We search 15 crystals of three elements for a maximum zone-centre phonon frequency without LO shift of 448.53 cm⁻¹, within 10.00 cm⁻¹, and calculate the maximum zone-centre phonon frequency without LO shift for one candidate at a time with Stillinger-Weber in LAMMPS.

Earlier calculations give the mean nearest-neighbour distance of each candidate, as listed below.

| candidate | structure | mean nearest-neighbour distance (Å) |
|---|---|---|
| ZnHg3Te4 | Amm2 | 2.7207 |
| ZnHg2S3 | P3m1 | 2.4326 |
| ZnHg3Se4 | Amm2 | 2.5463 |
| Hg5Te4Se | Imm2 | 2.7329 |
| Zn8TeSe7 | R3m | 2.4642 |
| HgCdTe2 | R3m | 2.7993 |
| ZnHg5Te6 | P31m | 2.7340 |
| ZnCd7Se8 | P3m1 | 2.5827 |
| Zn4TeSe3 | R3m | 2.4773 |
| Cd2TeSe | Pmn2_1 | 2.6685 |
| Zn4HgS5 | R3m | 2.3524 |
| Hg5SeS4 | R3m | 2.5436 |
| Zn7Se3S4 | R3m | 2.3746 |
| Cd4Te3Se | P3m1 | 2.7299 |
| Zn2CdTe3 | Cmc2_1 | 2.6717 |

Earlier results show a trend for crystals of three elements. When their mean nearest-neighbour distance is larger, their maximum zone-centre phonon frequency without LO shift is mostly lower, so I let this guide the choice.

For the first candidate, Hg5Te4Se, we obtain 202.47 cm⁻¹. Because the result is too low, we move to a smaller mean nearest-neighbour distance and choose Zn4HgS5 (2.3524 Å). Its result is 463.11 cm⁻¹. A linear estimate from the last two results points to a mean nearest-neighbour distance of about 2.3737 Å. Zn7Se3S4 comes closest among those left, with 2.3746 Å, and gives 461.84 cm⁻¹. This is above the target, so we pick a crystal with a larger mean nearest-neighbour distance next: ZnHg2S3, with a mean nearest-neighbour distance of 2.4326 Å. It gives 445.69 cm⁻¹. This matches 448.53 cm⁻¹ within the tolerance, so the search ends here after four runs.